At which biaxial strain in the (100) plane does WMoSeS3 (Cm) have a band gap of 0.488 eV? A deviation of up to 0.030 eV is accepted. The search uses PBE+D3(BJ) calculations run in GPAW 26.7.0. Runs are possible only at the following settings: -3, -1.5, 0, +1.5 and +3 %.

The search starts at +3 %. The result is 0.241 eV. Step one took the extreme setting. The value came out too low. This leaves settings on a single side. 0 % is chosen next. The result is 0.729 eV. A straight line through the last two runs reaches the target at about +1.5 %. The nearest available setting is +1.5 %. It gives 0.494 eV. The target of 0.488 eV is met within the tolerance. The search stops here.